This search finds the pressure for which the lattice parameter a of LiLaRu2O6 (P4/mmm) equals 3.936 Å within 0.008 Å. Calculations: PBE, VASP 6.6.1. The available settings are 0, 5, 10 and 20 GPa. No other settings can be run.

A first calculation at 5 GPa returns 3.922 Å. So far the result is too low. We know that pressure usually shortens the lattice parameters. This points to 0 GPa, which gives 3.960 Å. No setting meets the target. 0 GPa and 5 GPa are neighbours, and the target of 3.936 Å lies between their results. Neither is within the tolerance. The closest is 5 GPa, with 3.922 Å. A straight line between the two reaches 3.936 Å at about 3.2 GPa.